# Search among crystals of space group P4/mmm for a set formation energy

Among 12 crystals of space group P4/mmm, we look for a formation energy of -0.84 eV/atom within 0.07 eV/atom, calculating one candidate after another with r2SCAN in VASP.

For each candidate, the mean nearest-neighbour distance is known from earlier calculations and is shown below.

```
candidate    mean nearest-neighbour distance (Å)
Ge2Sn2TeSe3                                 2.95
TiAl3                                       2.78
Ga2Cu                                       2.51
Ti3Pd5                                      2.66
LuPb2AsS6                                   2.60
Pt4SiGe                                     2.48
Ca2IrSnO6                                   2.14
NbCrN2                                      2.15
LuVPb2O6                                    2.13
Na4ReSN2                                    2.32
Al5Mo3                                      2.69
SiGePb6O2                                   2.69
```

The choice is guided by earlier results for crystals of space group P4/mmm: where the mean nearest-neighbour distance is larger, the formation energy is mostly higher as well.

The first result, for Ge2Sn2TeSe3, is -0.19 eV/atom. Too high. The next choice is Al5Mo3, whose mean nearest-neighbour distance of 2.69 Å is smaller, and its result is -0.16 eV/atom. With Al5Mo3, the result moved away from the target despite its mean nearest-neighbour distance. The mean nearest-neighbour distance is therefore not all that counts, and we continue. Since the value is above the target, we turn to Ga2Cu, with a smaller mean nearest-neighbour distance of 2.51 Å. It returns -0.08 eV/atom. Ga2Cu did not follow the expected trend: its result lies further from the target. Other factors besides the mean nearest-neighbour distance matter, and the search continues. Since the value is above the target, we turn to Ca2IrSnO6, with a smaller mean nearest-neighbour distance of 2.14 Å. It returns -1.99 eV/atom. A linear estimate from the last two results gives a mean nearest-neighbour distance of about 2.36 Å. The closest remaining candidate is Na4ReSN2, at 2.32 Å, which yields -0.52 eV/atom. The result exceeds the target. We move to a smaller mean nearest-neighbour distance and take NbCrN2 (2.15 Å), which yields -0.88 eV/atom. That meets the target of -0.84 eV/atom within the tolerance. The search ends here, after six runs.